The question is at which strain along [010] under uniaxial stress the band gap of InPO4 (Pnma) reaches 2.827 eV, within 0.009 eV. Calculations with PBEsol in VASP 6.6.1 answer it. Runs are available only at -2.4, -1.2, 0, +1.2 and +2.4 %.

The first run, at +1.2 %, gives 2.886 eV. The result is too high. To learn the direction, a second run is made at −1.2 %. It gives 2.983 eV. A linear estimate from the last two runs puts the target near +2.7 %. The closest setting is +2.4 %, which gives 2.825 eV. This value lies close enough to the target of 2.827 eV. The search is complete.

Each run described above appears in the table below. The order is the order of computation.

| strain (%) | band gap (eV) |
|---|---|
| 1.2 | 2.886 |
| −1.2 | 2.983 |
| 2.4 | 2.825 |